## Finding a target longitudinal speed of sound among crystals that contain nickel

The task was to find a crystal with a longitudinal speed of sound of 4.2 km/s, within 0.1 km/s, among 10 crystals that contain nickel. Calculations used EAM in LAMMPS, one crystal after another.

The table below lists the known mean atomic mass of each candidate.

```
candidate	mean atomic mass (u)
Fe3Ni4Pt (I4/mmm)	74.7
Fe3Ni2Pt (Cmmm)	80.0
Co2NiCu (Imm2)	60.0
Co2NiCu (P2/m)	60.0
CoNi2Pd (P3m1)	70.7
Fe2NiCu2 (Immm)	59.5
CoNi2Pd (R3m)	70.7
CoNiPd (P-6m2)	74.7
Fe2NiPt (Pmmm)	91.4
Al7Co2Ni2Cu4 (P3m1)	45.2
```

The choice followed earlier results for crystals that contain nickel. In these, the longitudinal speed of sound was mostly lower where the mean atomic mass was higher.

The first candidate was Co2NiCu (Imm2). Its longitudinal speed of sound came out as 5.4 km/s.

Above the target. A crystal with a higher mean atomic mass was needed. We took Fe2NiPt (91.4 u), which gave 4.2 km/s.

This was the crystal we were looking for. The search stopped.